This search concerned the biaxial strain in the (110) plane needed for SrRuO3 (I4/mcm) to reach a volume per atom of 12.396 Å³, within 0.020 Å³. The volume per atom was calculated with r2SCAN, using VASP. Runs were possible at 0, +0.5, +1 and +1.5 % and at no intermediate or further settings.

Starting at 0 %, the first result was 12.189 Å³. At this stage the result was too low. It is known that stretching a crystal usually gives it more volume, so the search moved to +0.5 %. There the value was 12.274 Å³. A straight line through the last two runs reached the target at about +1.22 %. The nearest available setting was +1 %, which gave 12.360 Å³. Continuing in the same direction as the last step, a run at +1.5 % gave 12.445 Å³. For +1 % and +1.5 %, two neighbouring settings, the results enclosed the target of 12.396 Å³ without either coming within the tolerance. I therefore recorded +1 % as the closest, with 12.360 Å³. Along a straight line between the two results, the target was reached at about +1.21 %.